The question is which of 13 hafnium vacancies has a defect formation energy of 15.259 eV within 0.600 eV. To answer it, we calculate the defect formation energy with PBEsol in VASP 6.6.1, taking the candidates one by one.

From earlier calculations we already know the outward shift of the neighbours of each candidate, as listed in the following table.

| candidate | crystal structure | defect | mean outward shift of neighbours (Å) |
|---|---|---|---|
| HfTiO4 | I-4m2 | Hf vacancy, cell of 29 atoms | 0.16 |
| HfC | I4/mmm | Hf vacancy, +0.5% biaxial strain in the (001) plane, cell of 31 atoms | 0.09 |
| ZrHfN2 | P4/mmm | Hf vacancy, −0.8% biaxial strain in the (001) plane, cell of 31 atoms | 0.07 |
| HfTaSi2 | P4/mmm | Hf vacancy, cell of 31 atoms | -0.20 |
| ZrHf5N6 | C2/m | Hf vacancy (site 2 of 3), cell of 35 atoms | 0.08 |
| ZrHf2W3N6 | P-6 | Hf vacancy (site 2 of 2), cell of 35 atoms | 0.11 |
| Zr2Hf3CN4 | Cm | Hf vacancy (site 2 of 3), cell of 29 atoms | 0.11 |
| HfSnO4 | Cmmm | Hf vacancy, cell of 23 atoms | 0.14 |
| HfBe2 | P6/mmm | Hf vacancy, cell of 35 atoms | 0.02 |
| Hf2GaSb3 | P-4m2 | Hf vacancy, cell of 23 atoms | -0.04 |
| HfMo2 | cubic Laves | Hf vacancy, cell of 23 atoms | -0.01 |
| ZrHf2TiO8 | Pm | Hf vacancy (site 2 of 2), cell of 23 atoms | 0.12 |
| Hf3Ru3BiAs2 | P3 | Hf vacancy, cell of 26 atoms | -0.04 |

Within hafnium vacancies, earlier results show that a higher defect formation energy is mostly found together with a larger outward shift of the neighbours, and we let this guide the choice.

Beginning with the Hf vacancy in Hf2GaSb3, we find a defect formation energy of 3.195 eV. To raise the result, a candidate with a larger outward shift of the neighbours is selected: the Hf vacancy in HfTiO4 (0.16 Å), giving 17.100 eV. Since the result is too high, the Hf vacancy in ZrHf2TiO8 comes next. Its outward shift of the neighbours of 0.12 Å is smaller. The calculation gives 15.011 eV. This crystal thus meets the target of 15.259 eV within the tolerance, and the search is complete after three runs.